This section searches 9 films with (10-10) faces for one whose ionisation energy is 5.099 eV, within 0.050 eV. Each candidate is calculated in turn with r2SCAN in the unnamed plane-wave code. Values of the band gap for all candidates come from earlier calculations and are shown here.

| candidate | crystal structure | film | band gap (eV) |
|---|---|---|---|
| GaP(10-10) | wurtzite | 16.6 Å | 1.64 |
| K2TiF6(10-10) | P-3m1 | 9.9 Å | 5.45 |
| CdTe(10-10) | wurtzite | 16.2 Å | 1.57 |
| TlBiTe2(10-10) | R-3m | 7.9 Å | 0.21 |
| Zn3Cd3TeSe3S2(10-10) | P31m | 18.9 Å | 1.83 |
| BN(10-10) | wurtzite | 6.6 Å | 4.86 |
| MgZnSe2(10-10) | R-3m | 4.4 Å | 0.31 |
| AlInO3(10-10) | P6_3/mmc | 8.5 Å | 1.97 |
| AlP(10-10) | wurtzite | 16.7 Å | 2.15 |

For films with (10-10) faces, earlier results indicate that the band gap and the ionisation energy tend to rise together: a larger band gap mostly means a higher ionisation energy. The choice of candidates follows this.

Starting with Zn3Cd3TeSe3S2(10-10), the calculation gives 5.843 eV. The result is too high. Turning to a smaller band gap, the next candidate is MgZnSe2(10-10) (0.31 eV), which gives 4.575 eV. This is below the target, and CdTe(10-10) is chosen next for its larger band gap of 1.57 eV. It yields 5.539 eV. Taken together, the results so far and the rule that guided the search place the band gap of the wanted crystal between 0.31 eV and 1.57 eV. None of the candidates still untried falls within that interval, so the search ends here after three runs. The closest result was that of CdTe(10-10), at 5.539 eV.